Question: which of the 9 crystals that contain phosphorus reaches an elastic constant C33 of 119 GPa, within 10 GPa? It is answered by calculating one candidate at a time with LDA in Quantum ESPRESSO 7.5.

From earlier calculations, the candidates have the mean nearest-neighbour distances shown in the table.

| candidate | mean nearest-neighbour distance (Å) |
|---|---|
| Ca2PBr (R-3m) | 2.8480 |
| AlP (wurtzite) | 2.3499 |
| GaBP2 (P-4m2) | 2.0875 |
| AlB3As2P2 (R3m) | 2.0260 |
| Al2PN (R-3m) | 2.2023 |
| Ca2PCl (R-3m) | 2.8079 |
| Al4AsP3 (P3m1) | 2.3658 |
| Al2AsP (I-42d) | 2.3771 |
| GaP (wurtzite) | 2.3314 |

Earlier results for crystals that contain phosphorus show that those with a larger mean nearest-neighbour distance mostly have a lower elastic constant C33. This guides the choice of the next candidate.

1. Starting with Al2PN, the result is 329 GPa.
2. Above the target: a larger mean nearest-neighbour distance is needed, and Ca2PCl, at 2.8079 Å, gives 62 GPa.
3. Too low. Next is Al2AsP, chosen for its smaller mean nearest-neighbour distance of 2.3771 Å, and it gives 122 GPa.

The search therefore ends here, after three runs, with the crystal that reaches 119 GPa.